# Screening crystals of space group I-42d by band gap

Using SIESTA at the PBEsol level, we looked for a crystal among 12 crystals of space group I-42d whose band gap is 1.619 eV, within 0.070 eV, one calculation at a time. All structures were relaxed with PBE before these calculations.

The mean atomic mass is already known for each candidate:

| candidate | mean atomic mass (u) |
|---|---|
| HfSi2N4 | 41.53 |
| CuBS2 | 34.62 |
| Zn2SiO4 | 31.83 |
| Ge2SnN4 | 45.71 |
| Ge2SiN4 | 32.77 |
| Si2PbN4 | 45.63 |
| ScCuSe2 | 66.61 |
| ZrSi2N4 | 29.06 |
| MgSnP2 | 51.24 |
| MgGeP2 | 39.72 |
| LiBS2 | 20.47 |
| AgBS2 | 45.70 |

The choice is guided by earlier results for crystals of space group I-42d: in these, a higher mean atomic mass usually comes with a smaller band gap. For Si2PbN4, the first candidate, the band gap is 0.806 eV. Since the value falls short, we chose ZrSi2N4, with a lower mean atomic mass of 29.06 u, and obtained 2.668 eV. Linearly, the target should lie at a mean atomic mass of about 38.40 u. The nearest remaining crystal is MgGeP2 (39.72 u), which gives 1.439 eV. Too low. A lower mean atomic mass should help, so Ge2SiN4 (32.77 u) comes next, giving 2.239 eV. That is too high, so next is a crystal with a higher mean atomic mass: CuBS2, at 34.62 u. It gives 1.738 eV. No crystal was found. On the evidence gathered and the rule steering the search, the mean atomic mass ought to lie between 34.62 u and 39.72 u, and no untried candidate has a mean atomic mass in that range. The best result was CuBS2's, at 1.738 eV.